# Searching crystals that contain oxygen for a target density

We want to find, among 12 crystals that contain oxygen, one with a density of 6.633 g/cm³, give or take 0.100 g/cm³. Candidates are calculated one after another with r2SCAN+D3(BJ) in the unnamed code.

The following table lists the candidates together with their mean atomic mass, known beforehand.

```
candidate,mean atomic mass (u)
HfO2 (I4_1/amd),70.2
Ba3SrO8 (Immm),52.3
Na2TaNbO6 (R3),41.6
SrCaTi2O6 (I-42m),31.9
Sr2ZrPdO6 (Fm-3m),46.9
H3Se2C4NO (P-1),21.7
Zn2SiSnO6 (R3),37.4
AgPO3 (Fd-3m),37.4
CuCNO (P6_3mc),26.4
AlGaIn2O6 (R3),42.2
SrPtTeO6 (P312),56.3
Sb2O3 (P-3m1),58.3
```

For crystals that contain oxygen, previous results suggest that the density is usually higher when the mean atomic mass is higher. This steers the search.

We start with AgPO3, which gives 6.479 g/cm³.

The result is too low. Choosing a higher mean atomic mass, we take Na2TaNbO6, whose mean atomic mass is 41.6 u, and get 5.478 g/cm³.

Contrary to the rule of thumb, Na2TaNbO6 takes us further from the target. The mean atomic mass evidently does not decide everything, and we carry on. Since the value is too low, a crystal with a higher mean atomic mass comes next. That is Ba3SrO8, at 52.3 u, and it yields 5.501 g/cm³.

Too low, then, so we look for a higher mean atomic mass and pick Sb2O3 (58.3 u). The result is 6.941 g/cm³.

The last two results, taken on a straight line, reach the target at a mean atomic mass of approximately 57.0 u. The candidate closest to this value is SrPtTeO6 (56.3 u), for which the result is 6.640 g/cm³.

This crystal is the one sought, which ends the search after five runs.